The search determines the biaxial strain in the (001) plane at which the strain normal to the plane of TiMoTe4 (P2_1/m) reaches 1.684 % to within 0.300 %, using PBE+D3(BJ) calculations in VASP. The runs are restricted to -3, -1.5, +1.5 and +3 %.

Run one, at +3 %, gives -2.327 %. With the current value too low, the search moves to +1.5 %, because a crystal that is stretched in a plane usually gets thinner across it. This setting gives -1.304 %.

By a straight line through the two latest runs, the target lies at about -2.9 %, so -3 % is next, giving 3.727 %. A straight line through the last two runs reaches the target at about -1.2 %, and the nearest available setting, -1.5 %, gives 1.724 %. As this lies within the tolerance, no further runs are needed. The search took four runs.